For ZrHf2CN2 (I4/mmm), the biaxial strain in the (001) plane that gives a mean nearest-neighbour distance of 2.241 Å, within 0.002 Å, is sought here with PBE in VASP. The accessible settings are limited to -2.4, -1.6, -0.8 and 0 %, and no intermediate values can be run.

A first run at 0 % yields 2.279 Å. At this stage the value is too high. Given that stretching a crystal usually moves its atoms apart, -0.8 % is the setting to try next, and it gives 2.273 Å.

This moved toward the target without reaching it, so -1.6 % is tried next and gives 2.258 Å. From a linear estimate through the last two runs, the target lies near -2.51 %. The run at -2.4 %, the closest available, gives 2.240 Å. The search is complete, since this value is within the tolerance.

Below, each run described above appears in the sequence in which it was performed.

\begin{tabular}{lr}
\hline
strain (\%) & mean nearest-neighbour distance (Å) \\
\hline
0 & 2.279 \\
-0.8 & 2.273 \\
-1.6 & 2.258 \\
-2.4 & 2.240 \\
\hline
\end{tabular}